### Target band gap for Mg2ZnCdO4 (R-3m): search over pressure

This search targets a band gap of 2.58 eV, within 0.02 eV, for Mg2ZnCdO4 (R-3m), varying the pressure. All runs use r2SCAN in VASP 6.6.1. Calculations are available only at the following settings: 0, 5, 10 and 15 GPa.

The first run, at 0 GPa, gives 2.40 eV. The first run used the extreme setting at one end of the available range, and its value was already too low. Only settings on one side of it could therefore raise the value, and the next run used 10 GPa, which gave 2.65 eV. The linear estimate from the last two runs is about 7.2 GPa. The run is made at 5 GPa, the nearest available setting, and gives 2.53 eV. The target of 2.58 eV falls between the results for 5 GPa and 10 GPa, which are neighbouring settings. Both results miss it by more than the tolerance. The nearest is 5 GPa, which gives 2.53 eV. On a straight line between the two, the target corresponds to roughly 7.1 GPa.